This report covers a search for the biaxial strain in the (001) plane that gives B4PN3 (Cm) a band gap of 1.31 eV within 0.03 eV, based on optB88-vdW calculations in VASP. The crystal structures were relaxed with PBEsol beforehand. The search is confined to -1.5, -0.75, 0, +0.75 and +1.5 %, since runs are possible at these settings only.

A first run at -1.5 % gives a value of 1.13 eV. With 0 %, the next run gives 1.46 eV. This follows from the first run, which used the outermost setting and returned a value that was too low, so only one side of the range was left to search. A straight line through the last two runs reaches the target at about -0.68 %. The nearest available setting, -0.75 %, gives 1.30 eV. -0.75 % gives 1.30 eV, which is within tolerance. The search is complete after three runs.